This section concerns the strain along [001] under uniaxial stress needed for the volume per atom of HfC (rock salt) to reach 12.493 Å³, within a tolerance of 0.030 Å³. I ran PET-OMAD-S calculations in UPET 0.3.1 at successive settings. Calculations can be carried out only at the following settings: -3, -1.5, 0, +1.5 and +3 %.

I began at 0 % and obtained 12.248 Å³.
The value obtained so far was too low. Since stretching a crystal usually gives it more volume, I chose +3 % as the next setting, which gave 12.512 Å³.
With this value inside the tolerance, I stopped the search after two runs in total.